Among 12 crystals of space group P3m1, I'm looking for one whose minimum direct gap comes to 2.34 eV, within 0.10 eV. Method: HSE06+D3(BJ)-ATM in the unnamed plane-wave code, one candidate per run. These runs start from structures that PBEsol had already relaxed. Here is the known mean atomic mass for every candidate:

```
candidate   mean atomic mass (u)
TaInN2                        81
AlB5N6                        14
Cd5HgSe6                     103
Mg6TeSeS4                     40
YAl2Ga3N6                     36
Al2Ga3InN6                    38
Cd6TeSeS4                     84
AlGa5N6                       38
AlIn5N6                       57
ScAl2Ga3N6                    33
Cd5HgS6                       80
Cd5HgTe6                     127
```

The choice leans on earlier results for crystals of space group P3m1, where a higher mean atomic mass has mostly meant a smaller minimum direct gap.

1. I started with TaInN2, which gives a minimum direct gap of 0.44 eV.
2. The result is below the target, so the next candidate should have a lower mean atomic mass. Mg6TeSeS4 has 40 u and comes out at 2.10 eV.
3. A linear estimate from the two most recent results suggests a mean atomic mass of approximately 34 u. The nearest remaining candidate is ScAl2Ga3N6, with 33 u, which yields 3.87 eV.
4. Too high. Going to a higher mean atomic mass, I picked Al2Ga3InN6 (38 u), which gives 2.30 eV.

So this crystal is the one, and no further candidates need checking.